The question was at which shear strain between [100] and [010] the mean nearest-neighbour distance of Hf2TiNiSi4 (Pm) reaches 2.4257 Å, within 0.0009 Å. We answered it with r2SCAN calculations in VASP 6.6.1. Calculations could be set up at 0, +1.8, +3.6 and +5.4 % and at no other settings.

A first run was made at 0 % and gave 2.4315 Å. After the first run at the end of the range gave too high a value, the only settings left were on one side of it. We ran +3.6 % next. The result was 2.4195 Å. A straight line through the last two runs reached the target at about +1.7 %. The nearest available setting was +1.8 %, which gave 2.4254 Å. That result met the target of 2.4257 Å, and no further runs were made.